Here the task is to find which biaxial strain in the (10-10) plane gives In6As5N (P31m) an in-plane stress of 1.0 GPa, within 0.1 GPa, and r2SCAN+D4 calculations in the unnamed code do the work. Now, runs can be done at -1, -0.5, +0.5 and +1 %, but not at any other setting.

First we try +0.5 %. That gives 0.6 GPa.

What we have so far is too low. Physics helps here: more stretching needs more tensile stress. Following that, the next setting is +1 %, and it gives 1.2 GPa.

What we end up with is a target, 1.0 GPa, caught between +0.5 % and +1 %, two adjacent settings whose results both miss it by more than the tolerance. Of the two, +1 % comes closer, giving 1.2 GPa, and a linear estimate between them places the target at about +0.83 %.